Sought is the one among 11 crystals that contain gallium whose volume per atom equals 11.1 Å³ within 0.6 Å³. Each candidate is calculated in turn with PBE+rVV10L using VASP. The mean atomic mass, already known, is listed for each candidate below.

```
candidate  structure  mean atomic mass (u)
GaIn2Sb3        Imm2                 110.8
Sc3GaC         Pm-3m                  43.3
GaInSb2         C222                 107.0
Sc3GaGe        Pm-3m                  55.4
Al2Ga         I4/mmm                  41.2
GaCuO2        P4/mmm                  41.3
Cr3GaB4         Pmmm                  33.6
SrGa2         P6/mmm                  75.7
GaAlAs2          R3m                  61.6
GaAlSb2         C222                  85.1
GaAlN2          P3m1                  31.2
```

For crystals that contain gallium, earlier results point to a trend: a higher mean atomic mass mostly comes with a larger volume per atom. The choice of candidates follows it.

The first candidate is GaIn2Sb3, with a volume per atom of 33.6 Å³.

With the value above the target, GaAlN2 is tried next for its lower mean atomic mass of 31.2 u. The result is 11.1 Å³.

With this crystal found, the search is complete after two runs.